## Crystals of space group I4/mmm that contain oxygen screened for minimum direct gap

The target is a minimum direct gap of 0.9 eV, within 0.1 eV. The candidates are 9 crystals of space group I4/mmm that contain oxygen. They are calculated one after the other with r2SCAN in the unnamed plane-wave code.

For each candidate, the volume per atom is known from earlier calculations. The table shows these values.

<table>
<tr><th>candidate</th><th>volume per atom (Å³)</th></tr>
<tr><td>La2Mn2Se2O3</td><td>17.97</td></tr>
<tr><td>Hf2Pb3O7</td><td>14.91</td></tr>
<tr><td>Ba2PbO4</td><td>17.76</td></tr>
<tr><td>Ba2GeO4</td><td>14.86</td></tr>
<tr><td>Ca4P2O</td><td>21.62</td></tr>
<tr><td>Zr3HfO8</td><td>10.93</td></tr>
<tr><td>Ba2SiO4</td><td>13.98</td></tr>
<tr><td>Ba2SnO4</td><td>16.44</td></tr>
<tr><td>Ba2Sr2P2O</td><td>28.52</td></tr>
</table>

For crystals of space group I4/mmm that contain oxygen, volume per atom and minimum direct gap mostly move in opposite directions in earlier results. A larger volume per atom thus points to a smaller minimum direct gap. This rule is limited to crystals of space group I4/mmm that contain oxygen. The first candidate is Ba2PbO4. Its minimum direct gap comes out at 2.2 eV. Since the result is too high, the next choice is Ca4P2O, with a larger volume per atom of 21.62 Å³. The calculation gives 1.9 eV. Too high. Next comes Ba2Sr2P2O, whose volume per atom is larger at 28.52 Å³. Its result is 0.9 eV. This crystal meets the target. No further candidates are needed.